Target: a maximum zone-centre phonon frequency without LO shift of 443.6 cm⁻¹ within 8.0 cm⁻¹, among 10 crystals of space group P3m1. Each candidate is calculated in turn with r2SCAN in GPAW 26.7.0. Values of bulk modulus for the candidates, taken from earlier calculations:

```
candidate,bulk modulus (GPa)
ZnCdHgTe3,43
AlGa2SbP2,75
Al2SbAs,64
ZnCd2Te2Se,47
ZnCdHgSe3,54
Zn2HgTe2S,50
AlGaInP3,82
ZnCdHgS3,64
Zn3HgSeS3,68
Cd3TeSeS,50
```

Among crystals of space group P3m1, those with a higher bulk modulus have mostly had a higher maximum zone-centre phonon frequency without LO shift in earlier results, and the choice of candidates follows this.

The search starts with ZnCdHgS3, whose maximum zone-centre phonon frequency without LO shift comes out as 326.4 cm⁻¹.

Too low, hence a higher bulk modulus. AlGaInP3, at 82 GPa, gives 438.5 cm⁻¹.

With the result inside the tolerance of the target, this crystal is the one sought. The search took two runs.